Choosing among crystals that contain silicon by band gap

The task is to find, among 11 crystals that contain silicon, a crystal whose band gap is 3.92 eV. A deviation of 0.20 eV is allowed. The calculations use PBE0@PBE in GPAW, one crystal after another. The atomic positions and cells had already been relaxed with r2SCAN. Each candidate comes with a known mean atomic mass, shown in the table.

| candidate | structure | mean atomic mass (u) |
|---|---|---|
| ZrSi3Ge2N8 | C2 | 30.91 |
| SiGe | C2/m | 50.36 |
| Zn4Si3GeN8 | P-4 | 33.15 |
| HfZn4SiO8 | I-4 | 42.58 |
| SiGe | Ama2 | 50.36 |
| Zn4Si3GeN8 | P1 | 33.15 |
| HfSi3O8 | Immm | 32.56 |
| Si4GeSnO12 | C2 | 27.54 |
| Si2Sn | I-4m2 | 58.29 |
| Si3GeO8 | P3 | 23.74 |
| SiSn3O8 | P2/m | 42.68 |

To choose, we look at earlier results for crystals that contain silicon. There, a smaller band gap mostly goes with a higher mean atomic mass. The first candidate is Si3GeO8. Its band gap comes out as 7.50 eV. The result lies above the target. So we turn to HfZn4SiO8, which has a higher mean atomic mass of 42.58 u. Its value is 5.06 eV. Too high. We move to a higher mean atomic mass and choose SiGe (C2/m) (50.36 u). This gives 1.61 eV. A straight line through the last two results puts the target at a mean atomic mass of about 45.15 u. Of the crystals left, SiSn3O8 comes nearest, with 42.68 u. It gives 4.01 eV. The calculation for SiSn3O8 gives 4.01 eV, within the tolerance. The answer is SiSn3O8, found after four runs.